The question: at which share of Se replaced by S does the lattice parameter b of Ge3SnSe4 (Pm) reach 3.870 Å, within 0.010 Å? Calculations with rev-vdW-DF2 in VASP answer it. Only the settings 0, 12.5, 50, 87.5 and 100 % are open to us.

The starting point is 0 %. There the value is 3.962 Å. The first run used an extreme setting. Its value is too high. Only settings on one side remain. The next run uses 12.5 %. It gives 3.936 Å. A straight line through the last two runs reaches the target at about 44 %. The nearest available setting is 50 %. It gives 3.874 Å. The result is close enough to 3.870 Å. The search is complete after three runs.